# A target density among crystals that contain molybdenum

Calculations with r2SCAN, run in the unnamed code, are used here to find which of 10 crystals that contain molybdenum has a density of 10.276 g/cm³, within a tolerance of 0.200 g/cm³, testing one candidate at a time.

To guide the choice, the table below gives the mean atomic mass of each candidate, which is known in advance.

| candidate | structure | mean atomic mass (u) |
|---|---|---|
| Pd5Mo | P-62m | 104.68 |
| Ni4Mo | I4/m | 66.14 |
| TaMo3N4 | P-3m1 | 65.60 |
| NbWMo | I4mm | 124.23 |
| ZrMoN2 | P4/mmm | 53.80 |
| LuVMo2 | P2/m | 104.45 |
| WMo | Pmm2 | 139.90 |
| VMoSi4 | C2/m | 43.21 |
| W3MoSi8 | Cmmm | 72.68 |
| NbMo3 | P2/m | 95.19 |

For crystals that contain molybdenum, earlier results suggest a useful rule: where the mean atomic mass is higher, the density is mostly higher too. This helps decide which candidate to try. First in line is W3MoSi8, with a result of 9.004 g/cm³. To bring the value up toward the target, we take LuVMo2, with a higher mean atomic mass of 104.45 u. Its result is 10.184 g/cm³. This result is within the tolerance, and so this crystal is the answer to the search.